Which of 8 sheets that contain tin has an energy above the bulk of 0.224 J/m², within 0.002 J/m²? The energy above the bulk is calculated with r2SCAN+D3(BJ)-ATM in the unnamed code, one candidate at a time. The following table collects the mean nearest-neighbour distance of the candidates from earlier calculations.

```
candidate	form	mean nearest-neighbour distance (Å)
Sn2SeS3	single layer	2.592
NbSnS4	single layer	2.498
SnS2	single layer	2.570
ZrHfSn2S8	2 layers	2.541
TiSnSe2S2	2 layers	2.513
CuSnO2	2 layers	1.997
TaSnS4	single layer	2.487
Sn2O3	2 layers	2.072
```

To choose among the candidates, we use what earlier results for sheets that contain tin show: a larger mean nearest-neighbour distance mostly comes with a lower energy above the bulk. The search starts with TiSnSe2S2, which gives 0.271 J/m². That is too high, so the next candidate has a larger mean nearest-neighbour distance: Sn2SeS3, with 2.592 Å. It gives 0.225 J/m². That is within the tolerance of the target, and this crystal is the one we wanted.